Identification of a crystal with a specified band gap among crystals of space group Cm

Calculations with r2SCAN+rVV10 in VASP 6.6.1 were run one candidate at a time to find which of 13 crystals of space group Cm gives a band gap of 1.49 eV within 0.10 eV. All calculations used structures previously relaxed at the PBEsol level.

The candidates and their known mean atomic mass were as follows.

\begin{tabular}{lr}
\hline
candidate & mean atomic mass (u) \\
\hline
Y3AlGaN5 & 43.35 \\
Al2GaSb3 & 81.49 \\
Al2Ga2InN5 & 37.83 \\
Al3InBi3As & 112.20 \\
Ta3VO10 & 53.84 \\
Ti3VC2N2 & 30.82 \\
SnTeSe & 108.43 \\
In2SiGeO7 & 40.21 \\
Al2GaIn2N5 & 42.34 \\
Al2Ga2Sb3As & 79.20 \\
GdAl2GaO6 & 37.69 \\
In4SbAs3 & 100.73 \\
CaZn3O4 & 37.53 \\
\hline
\end{tabular}

The candidates were ordered using a trend found in earlier results for crystals of space group Cm: those with a higher mean atomic mass mostly had a smaller band gap.

Run one was done for GdAl2GaO6 and gave 3.64 eV.

Since the value exceeded the target, In4SbAs3 was chosen for its higher mean atomic mass of 100.73 u. The result was 0.00 eV.

Drawing a straight line through the last two points gave a mean atomic mass of about 74.93 u. Al2Ga2Sb3As, with 79.20 u, was nearest among those left and yielded 0.76 eV.

The last two results, joined by a straight line, indicated a mean atomic mass of roughly 58.52 u. The next candidate was Ta3VO10 (53.84 u), giving 1.08 eV.

Since the value fell short of the target, Y3AlGaN5 was chosen for its lower mean atomic mass of 43.35 u. The result was 1.40 eV.

The result met the target of 1.49 eV within the tolerance, so this was the crystal being sought.